**Which biaxial strain in its plane gives NbW2S6 (single layer) the desired mean nearest-neighbour distance**

The goal is a mean nearest-neighbour distance of 2.4212 Å for NbW2S6 (single layer), within 0.0010 Å. We vary the biaxial strain in its plane and calculate with GFN1-xTB in tblite 0.8.0. Calculations are available only at -2, -1, 0, +1 and +2 %.

The search begins at 0 %, with a result of 2.4108 Å.

So far the value is too low. The next setting is +2 %, chosen because stretching a crystal usually moves its atoms apart. It gives 2.4212 Å. This value is close enough to 2.4212 Å. The search is complete after two runs.